Which of these 12 crystals of two elements has a Drude plasma energy of 5.107 eV, within 0.200 eV? We calculate the Drude plasma energy for one candidate at a time, using PBEsol in the unnamed code.

Each candidate's Fermi velocity is known from earlier calculations, as shown in this table:

| candidate | structure | mean Fermi velocity (×10⁵ m/s) |
|---|---|---|
| LaSb | rock salt | 5.1 |
| ZrSi | Cmcm | 4.9 |
| TaCu2 | P6/mmm | 5.3 |
| LuB2 | P6/mmm | 6.9 |
| TiAl | CsCl type | 2.7 |
| ZrN | rock salt | 10.4 |
| In2Pd | P4/mmm | 9.8 |
| CoAs | NiAs type | 4.8 |
| Al3Ag | P-3m1 | 10.8 |
| RhRu3 | P-6m2 | 5.5 |
| ZrCu | P4/nmm | 5.0 |
| CoB | CsCl type | 2.9 |

We can use a trend seen in earlier results for crystals of two elements. Those with a higher Fermi velocity mostly have a higher Drude plasma energy, which tells us where to look.

1. We start with RhRu3. Its Drude plasma energy comes out as 7.517 eV.
2. We are above the target, which points to a lower Fermi velocity. The next candidate is TiAl, with a Fermi velocity of 2.7 ×10⁵ m/s, and it gives 4.328 eV.
3. With a straight line through the last two results, the target should be at a Fermi velocity of about 3.4 ×10⁵ m/s. Nearest to that among the rest is CoB, at 2.9 ×10⁵ m/s, which gives 5.089 eV.

That is the crystal we wanted. The search ends here.